We want the shear strain between [001] and [100] at which GaCu6Sb (Pmm2) has a mean nearest-neighbour distance of 2.5505 Å, give or take 0.0020 Å, and find it with AM05 in SIESTA. The runs are restricted to 0, +2.25, +4.5 and +6.75 %. No other settings can be used.

Starting at 0 %, the result is 2.5648 Å. With the first run at the end of the available range and its result too high, the search can only move one way. Next is +4.5 %, which gives 2.5493 Å. That is within the tolerance, and the search is complete.